# Finding the pressure that gave GeO2 (rutile) a set band gap

The question was at which pressure the band gap of GeO2 (rutile) came to 2.73 eV, within 0.05 eV. This was answered by r2SCAN+D3(BJ)-ATM calculations in the unnamed plane-wave code. Only the settings 0, 5, 10 and 15 GPa were available for runs.

Started at 5 GPa. Result: 2.83 eV. Too high. With only one point the direction was not known, so a second run followed at 15 GPa, giving 3.29 eV.

The last step went the wrong way, so the next run was at 0 GPa, on the other side. It gave 2.58 eV. Neither 0 GPa nor 5 GPa gave a result within the tolerance, although the target of 2.73 eV fell between them and no setting lay between the two. The nearest result was 2.83 eV, from 5 GPa. Interpolating linearly between them gave an estimate of about 3.0 GPa.